This workflow searches for the biaxial strain in the (0001) plane that brings the strain normal to the plane of Li2ZrF6 (P-31m) to 0.412 % (tolerance 0.100 %). Each run is a CHGNet 0.3.0 calculation in the chgnet package. The permitted settings are fixed at -1, -0.5, +0.5 and +1 %, and no other values can be requested.

At +0.5 %, the initial run yields -0.540 %. At this point the result is too low. It is known that a crystal that is stretched in a plane usually gets thinner across it, so the search moves to -0.5 %, obtaining 0.471 %.

That is within the tolerance of the target value, and no further runs are needed. By interpolation, the setting giving exactly 0.412 % is about -0.442 %.